In this exercise we ask at which thickness of a film with (001) faces the band gap of Na2SO4 (Fddd) reaches 5.064 eV, within 0.004 eV. We answer it with WC calculations in SIESTA. All crystal structures were first relaxed with PBEsol, and the calculations were then done on those structures. Keep in mind that results can be obtained for 6.2, 9.3, 12.3 and 15.4 Å only, so those are the settings we can check.

Our first try is at 9.3 Å, and it comes out at 5.020 eV.

Since the result is too low and one point says nothing about the trend, we also try 15.4 Å. This gives 5.065 eV.

We are within the tolerance now, and the search stops.